### The volume per atom of Al2SbP (P3m1) as a function of strain along [11-20] under uniaxial stress, with a search for a target value

Here I determine, with r2SCAN calculations in the unnamed code, the strain along [11-20] under uniaxial stress at which Al2SbP (P3m1) has a volume per atom of 24.70 Å³ within 0.01 Å³. I could only run the calculations at -1.5, -1, -0.5 and 0 %.

The first run, at 0 %, gives 24.72 Å³. The value so far is too high. Since stretching a crystal usually gives it more volume, I moved to -0.5 %, which gave 24.66 Å³. No setting meets the tolerance. The target of 24.70 Å³ lies between the results for -0.5 % and 0 %, which are neighbours, but neither is close enough. The closest is 0 % with 24.72 Å³, and a straight line between the two results reaches the target at about -0.17 %.